Which of 12 films with (11-20) faces that contain arsenic has an electron affinity of 4.44 eV, within 0.04 eV? We calculate the electron affinity with WC in SIESTA, one candidate at a time. The geometries are those relaxed beforehand with PBEsol.

Earlier calculations supply the band gaps listed here for all candidates.

```
candidate          crystal structure    film  band gap (eV)
GaIn4As5(11-20)                  R3m   4.2 Å            1.6
GaAlAs2(11-20)                  P3m1   6.0 Å            0.8
GaAs(11-20)                 wurtzite   6.0 Å            0.9
AlGa4AsP4(11-20)                 R3m   3.9 Å            1.8
Ga5As4P(11-20)                   R3m   4.0 Å            1.7
AlAs(11-20)                 wurtzite   8.0 Å            1.7
GaIn2SbAs2(11-20)               P3m1   8.6 Å            1.0
Ga3AlAs4(11-20)                 P3m1  10.0 Å            1.3
Ga5SbAs4(11-20)                  R3m   8.1 Å            0.9
Al4GaAs2P3(11-20)                R3m   5.9 Å            0.3
Tl3AsSe3(11-20)                  R3m  14.7 Å            0.9
CaCd2As2(11-20)                P-3m1   4.4 Å            1.3
```

Among films with (11-20) faces that contain arsenic, earlier results show that a larger band gap mostly goes with a smaller electron affinity. This guides the choice.

1. The candidate Ga5SbAs4(11-20) goes first and gives 3.90 eV.
2. The result stays under the target. The next candidate, Al4GaAs2P3(11-20), has a smaller band gap (0.3 eV) and gives 5.07 eV.
3. The value is too high. Next comes GaAlAs2(11-20), with a larger band gap of 0.8 eV, and it gives 4.46 eV.

This crystal meets the target of 4.44 eV. The search ends after three runs.